### Lattice parameter a of In2S3 (Cc) as a function of share of S replaced by Se

We look for the share of S replaced by Se at which In2S3 (Cc) has a lattice parameter a of 12.2229 Å. A deviation of up to 0.0200 Å is accepted. Each run is a PBEsol calculation with the unnamed code. Only the settings 0, 33.3, 66.7, 83.3 and 100 % are available for runs.

We start at 100 %. The result is 12.3765 Å. Run one sat at the edge of the available settings. The value it gave was too high. So the search can only move one way from here. Next up is 66.7 %, which gives 12.2293 Å. The result falls within the tolerance. The search is done, with two runs in total.